Which biaxial strain in the (100) plane brings the volume per atom of Zn4CdSe5 (I-4m2) to 22.632 Å³, give or take 0.040 Å³? The answer comes from PET-OMAD-S calculations in UPET. The data set covers -3, -2, -1 and 0 % and no intermediate settings.

First, at -1 %: 23.168 Å³. The value so far is too high. Since stretching a crystal usually gives it more volume, the next run uses -2 %, which gives 22.904 Å³.

A straight line through the last two runs reaches the target at about -3.0 %. The nearest available setting is -3 %, which gives 22.651 Å³. This is within the tolerance, so the search ends here.